Using PBEsol in VASP, we calculate the minimum optical phonon frequency of LuNiSb (half-Heusler) at several settings of the biaxial strain in the (111) plane, looking for the one that gives 145.4 cm⁻¹ within 0.8 cm⁻¹. Runs are available at 0, +1.2, +2.4 and +3.6 % and at no other settings.

Starting at 0 %, the calculation returns 161.4 cm⁻¹. The value from the first run, made at the end of the range, is too high. The remaining settings all lie on one side, so +2.4 % comes next. It yields 151.1 cm⁻¹.

A linear estimate from the last two runs points to about +3.7 %. The nearest setting available is +3.6 %, and there the result is 145.8 cm⁻¹. That result is close enough to 145.4 cm⁻¹, and we can stop.